Using the unnamed code and PBEsol, we look for the biaxial strain in the (100) plane at which the calculated mean nearest-neighbour distance of MoB (Cmcm) equals 2.068 Å, allowing a deviation of 0.001 Å. The set of possible settings is fixed: runs can be made at -0.5, 0, +0.5 and +1 %, but not at any other value.

We begin with a run at 0 %, which gives 2.074 Å. Since the value is too high and stretching a crystal usually moves its atoms apart, there is no need to test settings on the other side. The next run, at -0.5 %, produces 2.069 Å. This lies within the tolerance of the target, so the search ends here.